## Search over strain along [100] under uniaxial stress for a wanted density of CoNiSi2 (P2_1)

Sought: the strain along [100] under uniaxial stress at which CoNiSi2 (P2_1) has a density of 6.745 g/cm³, within 0.004 g/cm³. Calculations with PBEsol in VASP 6.6.1. Only the settings -3.6, -2.4, -1.2 and 0 % are available for runs.

The first run, at 0 %, gives 6.689 g/cm³. It is known that stretching a crystal usually lowers its density. With the value too low, this favours −2.4 %, which gives 6.746 g/cm³. The search is complete after two runs, as this result lies within tolerance. The setting for exactly 6.745 g/cm³, interpolated between runs, is about −2.36 %.